Search for a target minimum optical phonon frequency among crystals of space group R3m

Out of 13 crystals of space group R3m, the search looks for one with a minimum optical phonon frequency of 84.28 cm⁻¹ ± 3.00 cm⁻¹. Each candidate is calculated in turn with PET-MAD-S 1.6 in UPET 0.3.1.

Earlier calculations give the following values of bulk modulus for the candidates.

| candidate | bulk modulus (GPa) |
|---|---|
| NbWC | 258 |
| Cd3Pt2Sn | 94 |
| Zn4CdS5 | 70 |
| CoCuSeO | 122 |
| Zr2HfNb2N5 | 224 |
| Si5Sn3 | 64 |
| GePb5C4 | 68 |
| CaScAgN2 | 86 |
| CuPb4Se4S4 | 41 |
| In5As4P | 57 |
| Zn3Cd5SeS7 | 62 |
| Si6SnPb | 69 |
| Si3Ge3Sn2C2 | 86 |

The choice of candidate is guided by earlier results for crystals of space group R3m: where the bulk modulus is higher, the minimum optical phonon frequency is mostly higher as well.

The first calculation, for GePb5C4, yields 23.57 cm⁻¹. This result is too low. A crystal with a higher bulk modulus is therefore next. This is Zr2HfNb2N5, with a bulk modulus of 224 GPa. It gives 84.60 cm⁻¹. The result is close enough to 84.28 cm⁻¹, so this is the crystal that was looked for. The search took two runs.